**YScGaN3 (P3m1): tuning the bulk modulus through the biaxial strain in the (0001) plane**

The question is this. At which biaxial strain in the (0001) plane does the bulk modulus of YScGaN3 (P3m1) reach 205 GPa, within 2 GPa? Calculations with PBEsol in Quantum ESPRESSO 7.5 will answer it. Calculations are available only at the following settings: -2.25, -1.5, -0.75 and 0 %.

We begin at 0 %. The result is 195 GPa. The value from the first run is too low. That run used the outermost setting, so nothing lies further in that direction. We therefore turn to -0.75 %, and obtain 205 GPa. The run at -0.75 % gives 205 GPa, which meets the target of 205 GPa. This required two runs.